Target: a basal-plane phonon-limited resistivity at 300 K of 6.6 μΩ cm, tolerance 0.8 μΩ cm, among 14 crystals of two elements. The calculations use r2SCAN in the unnamed plane-wave code and treat one candidate at a time. Earlier calculations supply the Fermi velocities listed here for all candidates.

```
candidate	structure	mean Fermi velocity (×10⁵ m/s)
IrW	P4/mmm	8.431
TiAl	P4/mmm	4.096
Nb2Mo	P-3m1	5.602
NbRe2	I4/mmm	6.542
PtIr	R-3m	5.076
TiW2	I4/mmm	4.339
PtRh3	I4/mmm	4.196
Au3Pt	P-6m2	9.673
ScS	NiAs type	3.888
TiMo2	I4/mmm	4.854
CuAg2	I4/mmm	10.944
WGe	WC type	5.118
AlNi	WC type	6.477
V2Sn	I4/mmm	3.391
```

In crystals of two elements, a higher Fermi velocity usually comes with a lower basal-plane phonon-limited resistivity at 300 K, according to earlier results. The search relies on this.

1. The search begins with TiAl, whose basal-plane phonon-limited resistivity at 300 K is 14.5 μΩ cm.
2. The result exceeds the target. We move to a higher Fermi velocity and pick AlNi (6.477 ×10⁵ m/s), which gives 7.1 μΩ cm.

The value falls within the tolerance, which makes this the crystal the search looks for.